At which biaxial strain in the (111) plane does AlAs (zinc blende) have a density of 3.688 g/cm³, within 0.010 g/cm³? The calculations below, done with PBE in CP2K, answer this. Settings other than -2, -1, 0, +1 and +2 % cannot be run.

Starting at 0 % gives 3.583 g/cm³. The value so far is too low. Since stretching a crystal usually lowers its density, the next run was −2 %, which gave 3.695 g/cm³. That is within the tolerance of the target, so the search ends here.